Locating the pressure at which ReWO6 (P4/mmm) attains a required density

This section describes a search for the pressure at which the calculated density of ReWO6 (P4/mmm) equals 7.175 g/cm³ within 0.010 g/cm³. All runs used PBEsol as implemented in Quantum ESPRESSO. Runs are available at 0, 3, 6 and 9 GPa and at no other settings.

The first run, at 3 GPa, gives 7.252 g/cm³. The value obtained so far is too high. Since pressure raises the density, the next run was made at 0 GPa, which gives 7.169 g/cm³. The search therefore ends at 0 GPa, with 7.169 g/cm³, after two runs. Exactly 7.175 g/cm³ would be expected near 0.22 GPa, as estimated by interpolation between the runs.